## What strain along [111] under uniaxial stress gives Ba (bcc) the Fermi velocity we are after

The question was at which strain along [111] under uniaxial stress the Fermi velocity of Ba (bcc) reaches 3.985 ×10⁵ m/s, to within 0.003 ×10⁵ m/s. I've tried to answer it with PBEsol calculations in the unnamed code. We can run at -2.4, -1.2, 0, +1.2 and +2.4 %, but not at anything in between or beyond those.

To begin with I did a run at 0 % and got 3.978 ×10⁵ m/s.

That is below the target. To see which way the value moves, a second run was needed, and at -1.2 % it gave 3.994 ×10⁵ m/s. None of the available settings gets within the tolerance. The target of 3.985 ×10⁵ m/s sits between the results for -1.2 % and 0 %, adjacent settings, and the better of them is 0 % with 3.978 ×10⁵ m/s. A linear interpolation suggests the target would be reached at about -0.5 %.